### Pressure as a means to set the lattice parameter a of Zn (hcp)

This search seeks the pressure at which the lattice parameter a of Zn (hcp) equals 2.5586 Å within 0.0030 Å, computed with PBEsol in Quantum ESPRESSO 7.5. Calculations are available only at 0, 4, 8 and 12 GPa.

We begin at 0 GPa and obtain 2.5747 Å.

Because pressure usually shortens the lattice parameters, a value that is too high points to 8 GPa. It gives 2.5381 Å.

The last two results, joined by a straight line, meet the target near 3.5 GPa. At 4 GPa, the closest available setting, the value is 2.5569 Å.

This satisfies the tolerance, and the search is complete after three runs.